At which biaxial strain in the (0001) plane does the in-plane stress of WS2 (P6_3/mmc) reach -3.370 GPa, within 0.700 GPa? GFN1-xTB calculations in tblite 0.8.0 are used to find out. Runs are available only at -3, -1.5, +1.5 and +3 %.

At +3 %, the starting point, the result is 6.444 GPa. The result so far is too high. Since more stretching needs more tensile stress, the next run uses +1.5 %, which gives 3.381 GPa. The last two results, joined by a straight line, point to about -1.8 %. We run the nearest available setting, -1.5 %, and obtain -3.808 GPa. This meets the target of -3.370 GPa within the allowed deviation. No further runs are needed.